## Strain along [100] under uniaxial stress required for a target mean nearest-neighbour distance in Ga2InAsP2 (Imm2)

The strain along [100] under uniaxial stress that brings the mean nearest-neighbour distance of Ga2InAsP2 (Imm2) to 2.443 Å ± 0.001 Å is sought, using GFN1-xTB in tblite. The available settings are limited to -2.4, -1.2, 0, +1.2 and +2.4 %. No other values can be run.

Run 1 is at 0 %: 2.456 Å. The value is too high. Since stretching a crystal usually moves its atoms apart, the next run uses -2.4 %, which gives 2.443 Å. The result lies within the tolerance, and no further runs are needed.